# Which strain along [001] under uniaxial stress gives Pb3SeS2 (I4/mmm) the wanted volume per atom

Here is how I found the strain along [001] under uniaxial stress at which Pb3SeS2 (I4/mmm) has a volume per atom of 27.74 Å³, to within 0.02 Å³. All runs were done with r2SCAN in the unnamed code. Runs are possible only at 0, +0.5, +1 and +1.5 %, so that is the set of settings to choose from.

At 0 %, the first calculation came out at 27.62 Å³. The value so far was too low, and since stretching a crystal usually gives it more volume, the next setting had to lie on the side that corrects this. I chose +1 %, which gave 27.84 Å³. From a linear estimate based on the last two runs, the target should lie near +0.55 %, so I went to the nearest available setting, +0.5 %, and got 27.73 Å³. Since this lies within the tolerance, the search was complete after three runs.